Task: find the biaxial strain in the (001) plane at which the in-plane stress of Ti2N (I4_1/amd) reaches 3.82 GPa, within 0.80 GPa. Each trial is a PET-OMAD-S calculation in UPET. Runs can only be set up at the following settings: -2, -1, +1 and +2 %.

The search begins at −1 %, which gives −4.46 GPa. So far the result is too low, and it is known that more stretching needs more tensile stress. The search therefore continues with +2 % and obtains 7.18 GPa. Drawing a straight line through the last two results gives an estimate of about +1.1 %. We run at +1 %, the nearest available setting, and get 3.83 GPa. The target of 3.82 GPa is now met within the tolerance, and the search is complete.

The table below lists every run described above, in the order in which they were made.

```
strain (%)	in-plane stress (GPa)
-1	-4.46
2	7.18
1	3.83
```